# Finding the thickness of a film with (100) faces that gives K2PtH4 (I4/mmm) a target minimum direct gap

I searched for the thickness of a film with (100) faces that gives K2PtH4 (I4/mmm) a minimum direct gap of 2.523 eV, accepting a deviation of 0.030 eV. All runs used PBEsol with VASP. No settings other than 5.7, 8.5, 11.4 and 14.2 Å can be used for the runs.

At 11.4 Å, the calculation gives 2.606 eV.
That is too high, and a single run does not show which way to go, so the next run was at 14.2 Å. It gave 2.524 eV.
The result is within the tolerance, which ends the search after two runs.